## The band gap of crystals of space group P3m1 that contain sulfur: a screening

Among 13 crystals of space group P3m1 that contain sulfur, we look for one that reaches a band gap of 1.076 eV, within 0.070 eV, calculating each candidate with r2SCAN in VASP 6.6.1.

For each candidate, the formation energy is already known from earlier calculations:

\begin{tabular}{lr}
\hline
candidate & formation energy (eV/atom) \\
\hline
ZrHfSnS6 & -1.006 \\
Mn5HgSe2S4 & -0.860 \\
CdS & -0.796 \\
Zn5Cd3S8 & -0.880 \\
Mg5Hg3SeS7 & -1.081 \\
ZnCd2HgS4 & -0.663 \\
HgPb2Te2S & -0.287 \\
ZnCu3S4 & -0.431 \\
MgGeSnS3 & -0.682 \\
ZnCdHgS3 & -0.622 \\
Zr2HfPb3S9 & -1.244 \\
Ba3AsPS8 & -1.407 \\
Hg6SeS5 & -0.196 \\
\hline
\end{tabular}

To choose among the candidates, the search uses what earlier results show for crystals of space group P3m1 that contain sulfur, namely that a higher formation energy mostly comes with a smaller band gap.

The first candidate, CdS, gives 1.546 eV. Since the value is too high, we choose ZnCdHgS3, with a higher formation energy of −0.622 eV/atom. The calculation gives 0.894 eV. A linear estimate from the last two results points to a formation energy near −0.671 eV/atom. The closest remaining candidate is ZnCd2HgS4 (−0.663 eV/atom), which yields 1.058 eV. This crystal is therefore the one the search looks for.